Candidates are 10 crystals that contain gallium. Want band gap at 1.81 eV, within 0.09 eV. vdW-DF-cx in VASP 6.6.1, one at a time. Note on geometry. Relaxed earlier with PBEsol, a different method.

Mean atomic mass is already known for every candidate. Listed below.

```
candidate,mean atomic mass (u)
GaAlSb2 (P-4m2),85.06
Ga3AsP2 (Cmc2_1),57.67
GaIn3Sb3As (Amm2),106.80
Ga3Sb2As (Cmc2_1),87.94
TaNbGa2O8 (I-42d),45.11
Al2GaN3 (Immm),27.62
NbGaO4 (I-4m2),37.77
GaIn3P4 (Cm),67.26
GaIn3AsP3 (Amm2),72.75
Ga3In2Sb5 (I-4m2),104.76
```

Among crystals that contain gallium, earlier results link a higher mean atomic mass to a smaller band gap in most cases. The choice follows this. First candidate: Ga3In2Sb5. Band gap: 0.00 eV. Too low a result points to a lower mean atomic mass, and Ga3AsP2, at 57.67 u, is calculated next, yielding 1.03 eV. This is below the target, so a crystal with a lower mean atomic mass is next: NbGaO4, with 37.77 u. It gives 1.84 eV. This is the one. We stop here.